Using PBEsol in GPAW, we calculate the volume per atom of 10 crystals of space group Cm that contain germanium one at a time until one reaches 22.651 Å³, within 0.800 Å³. The following list gives the known mean atomic mass for all candidates.

| candidate | mean atomic mass (u) |
|---|---|
| SiGe11 | 69 |
| Cs2Ge2I3Br3 | 103 |
| Ge5C7 | 37 |
| K2Ge2I3Br3 | 84 |
| Ge5Sn3 | 90 |
| Si2GeSn | 62 |
| SiGe4Sn3 | 84 |
| Si4GeSn7C4 | 66 |
| Zr4Si3Ge5 | 68 |
| Rb2Ge2I3Br3 | 94 |

Among crystals of space group Cm that contain germanium, a higher mean atomic mass has mostly gone together with a larger volume per atom in earlier results. This trend, which we apply only within crystals of space group Cm that contain germanium, guides our choice.

The first candidate is Si4GeSn7C4, whose volume per atom comes out at 18.266 Å³.

That is too low, so the next candidate should have a higher mean atomic mass: SiGe11, with 69 u, which gives 22.708 Å³.

This crystal satisfies the target of 22.651 Å³, which ends the search.